### Screening crystals that contain barium by Young's modulus

A Young's modulus of 226 GPa, to within 6 GPa, is wanted from among 8 crystals that contain barium. The Young's modulus is worked out in UPET 0.3.1 with PET-MAD-S 1.6, one crystal at a time.

The volume per atom of every candidate is already known from earlier calculations. The values are these.

```
candidate                  volume per atom (Å³)
BaAlPb (P-6m2)                           33.823
BaLi4La (F-43m)                          30.088
BaSr2Pt3Sb3 (R32)                        28.131
BaSrF4 (P4/nmm)                          17.947
BaMoO3 (cubic perovskite)                13.188
Ba2SiGe3 (Imm2)                          27.405
Ba2YTaO6 (Fm-3m)                         15.120
Ba2Li2CS (P-6m2)                         21.834
```

Earlier results for crystals that contain barium show that those with a larger volume per atom mostly have a lower Young's modulus. This guides the choice here, though the rule is drawn from crystals that contain barium only.

The search starts with Ba2SiGe3, whose Young's modulus comes out at 62 GPa. Below the target, so the search moves to a smaller volume per atom. Ba2YTaO6, with 15.120 Å³, gives 208 GPa. On a linear estimate the target needs a volume per atom of about 13.605 Å³. Among the remaining candidates, BaMoO3 is closest at 13.188 Å³. Its result is 228 GPa. Having found the crystal that meets the target, the search stops after three runs.